**Screening crystals of three elements for a target Debye temperature**

Using MACE with MACE-MPA-0+D3(BJ), I determine which of 12 crystals of three elements has a Debye temperature of 369 K, to within 10 K, by calculating one candidate after another. Earlier calculations give the following mean nearest-neighbour distance for the candidates.

| candidate | structure | mean nearest-neighbour distance (Å) |
|---|---|---|
| HfTeO4 | Cmmm | 2.110 |
| LiAgS | Cmcm | 2.427 |
| ScInO3 | R32 | 2.106 |
| Hf3Si3N8 | Pm | 1.811 |
| Ga2AsP | R3m | 2.382 |
| Li2SnS3 | Cmc2_1 | 2.376 |
| Ga5AsP4 | Cm | 2.367 |
| Zr3HfO8 | Cm | 2.015 |
| Y2Se2O | Pnma | 2.467 |
| In3SbAs2 | Pm | 2.677 |
| AlBN2 | P3m1 | 1.629 |
| SrCa2S3 | P-3m1 | 2.864 |

In earlier results for crystals of three elements, the ones with a larger mean nearest-neighbour distance have mostly shown a lower Debye temperature. This guides which candidate I try next. I start with Zr3HfO8. Its Debye temperature comes out as 398 K. Too high. The next candidate has a larger mean nearest-neighbour distance: ScInO3 (2.106 Å). The result is 510 K. For ScInO3, the value went the wrong way, contrary to the rule of thumb, so the mean nearest-neighbour distance does not decide everything. I go on. Since the result exceeds the target, I choose Ga5AsP4, with a larger mean nearest-neighbour distance of 2.367 Å. It yields 372 K. That matches the target of 369 K within the tolerance, and I stop after three runs.